Screening crystals of space group Cm for a given band gap

This section looks for a crystal among 14 crystals of space group Cm whose band gap is 3.53 eV, give or take 0.20 eV. Candidates are calculated one by one with r2SCANh in VASP 6.6.1. Before these calculations, all structures were relaxed with PBEsol.

For guidance, the table below gives the known mean atomic mass of every candidate.

| candidate | mean atomic mass (u) |
|---|---|
| ScAl2GaO6 | 26.5 |
| HgCdSe2 | 117.7 |
| TiMn2MoO7 | 33.2 |
| Mn2MoGeO7 | 35.5 |
| HgCdTe2 | 142.1 |
| Si2GeSn | 61.9 |
| ScAl2InO6 | 31.0 |
| Ga3In3Sb2P4 | 76.8 |
| ZrSnPb2Se6 | 109.8 |
| K4AgAuP2 | 65.4 |
| Li2HgSiTeSe3 | 75.9 |
| Ga3AlAs4 | 67.0 |
| ZrHfPb2Se6 | 115.8 |
| Al4GaInN6 | 31.4 |

Among crystals of space group Cm, earlier results indicate that the mean atomic mass and the band gap tend to move in opposite directions. This is used to guide the choice.

Starting with Li2HgSiTeSe3, the calculation gives 1.85 eV. The value falls short, so we move to TiMn2MoO7, with a lower mean atomic mass of 33.2 u, and obtain 1.36 eV. Contrary to expectation, TiMn2MoO7 takes us further from the target. The mean atomic mass is evidently not the whole story, and the search continues. Since the result is below the target, the next candidate should have a lower mean atomic mass. We pick ScAl2GaO6 (26.5 u), which gives 5.45 eV. Too high, so a higher mean atomic mass is called for. The next choice is Al4GaInN6, at 31.4 u, and it yields 3.52 eV. The result of 3.52 eV for Al4GaInN6 is close enough to 3.53 eV, so we stop here after four runs.